For WMoSe2S2 (single layer), the biaxial strain in its plane required to bring the band gap to 2.00 eV, within 0.01 eV, was established by a series of HSE06@PBE calculations with GPAW 26.7.0. All calculations were performed on geometries previously relaxed with PBEsol. Only the settings 0, +0.75, +1.5 and +2.25 % could be sampled in the calculations.

The search was started at 0 %, where 2.11 eV was found. The first run sat at the edge of the available settings and exceeded the target. The search therefore moved inward to +1.5 %, where the result was 2.00 eV. The target of 2.00 eV is thus met within the tolerance, and the search was concluded after two runs.